### Which of the niobium-doped crystals has the wanted maximum gap near the Fermi level

Which of 9 niobium-doped crystals has a maximum gap near the Fermi level of 0.936 eV, to within 0.010 eV? I answer it with GFN1-xTB in tblite 0.8.0, one candidate after another. We already have the change in volume per atom for every candidate from earlier calculations. They are:

| candidate | crystal structure | defect | change in volume (%) |
|---|---|---|---|
| WMoSeS3 | P3m1 | Nb-doped, cell of 24 atoms | -0.70 |
| W3MoS8 | Pmm2 | Nb-doped, cell of 24 atoms | -0.63 |
| WMoS4 | P-6m2 | Nb-doped, +3% biaxial strain in the (0001) plane, cell of 24 atoms | -0.60 |
| W3SeS5 | Cm | Nb-doped, cell of 27 atoms | -1.08 |
| WSeS | P6_3mc | Nb-doped, cell of 24 atoms | -1.20 |
| WSe2 | P6_3/mmc | Nb-doped, cell of 24 atoms | -1.40 |
| WMoSe4 | P-6m2 | Nb-doped, −1.2% biaxial strain in the (0001) plane, cell of 24 atoms | -1.49 |
| MoS2 | P6_3/mmc | Nb-doped, cell of 24 atoms | -2.05 |
| WMo3Se8 | Pmm2 | Nb-doped, cell of 24 atoms | -2.84 |

For niobium-doped crystals, earlier results show the change in volume per atom and the maximum gap near the Fermi level mostly rising together. I use this to pick the next candidate.

The first candidate is Nb-doped WSeS, with a maximum gap near the Fermi level of 1.181 eV.

The value is too high. Next is Nb-doped MoS2, with a smaller change in volume per atom of -2.05 %, and it gives 0.811 eV.

Too low, so I move to a larger change in volume per atom. Nb-doped WMoSe4 has -1.49 % and comes out at 0.930 eV.

This lies within the tolerance, so the search ends with this crystal after three runs.